# A target elastic constant C11 among crystals that contain oxygen

Using PBE in the unnamed code, we calculate the elastic constant C11 of 12 crystals that contain oxygen one at a time until one reaches 291 GPa, within 10 GPa. For reference, the table lists the formation energy of each candidate, taken from earlier calculations.

| candidate | formation energy (eV/atom) |
|---|---|
| MgZn2O3 (P3m1) | -1.82 |
| In2CdO4 (spinel) | -1.43 |
| HfTiSi2O8 (I-4m2) | -2.93 |
| FeAgC2O6 (R-3) | -1.14 |
| CaLaFe2O6 (Fm-3m) | -2.19 |
| Sr2ZrVO6 (P4/mmm) | -2.95 |
| NaLiTaNbO6 (R3) | -2.59 |
| GaPO4 (I-4) | -2.11 |
| LaTi2AuO6 (P4/mmm) | -2.56 |
| LiAg3O2 (R-3m) | -0.53 |
| Sc4S3O3 (R32) | -2.51 |
| Sr2HfFeO6 (Fm-3m) | -2.62 |

Since earlier results for crystals that contain oxygen show that a higher formation energy mostly comes with a lower elastic constant C11, we choose the next candidate with this in mind.

For the first candidate, GaPO4, the calculation gives 59 GPa.

As this falls short, the next choice is Sr2ZrVO6, whose formation energy of -2.95 eV/atom is lower, and its result is 291 GPa.

For Sr2ZrVO6 we obtain 291 GPa, close enough to 291 GPa, so the search is complete after two runs.